Calculations with r2SCAN, performed in VASP 6.6.1, are used to locate the pressure at which Sc3AlInN5 (R3m) has a lattice parameter c of 38.2352 Å, within 0.0200 Å. Calculations are available only at the following settings: 0, 2, 4 and 6 GPa.

The first run, at 0 GPa, gives 38.3636 Å. It is well established that pressure usually shortens the lattice parameters. As the current result was too high, the setting 2 GPa was the sensible next choice, and it returned 38.2463 Å. The result falls within the tolerance, which concludes the search.